In this part I wanted to find out at which pressure the density of HfNbNi2 (P4/mmm) reaches 10.642 g/cm³, within 0.040 g/cm³. To answer this I ran calculations with PET-OMat-S in UPET. Only 0, 3, 6 and 9 GPa could be used as settings in my runs.

I started at 0 GPa and got 10.566 g/cm³. Because pressure raises the density, and my value was too low, I tried 6 GPa next and obtained 10.940 g/cm³. Because the target fell between the values at 0 GPa and 6 GPa, I picked 3 GPa as a point in between, which gave 10.758 g/cm³. My search ended without a suitable setting. The target of 10.642 g/cm³ falls between the results of 0 GPa and 3 GPa, and since these are neighbours, there is nothing in between to try. The closest result is 10.566 g/cm³, for 0 GPa. Interpolating linearly, I would expect the target at about 1.2 GPa.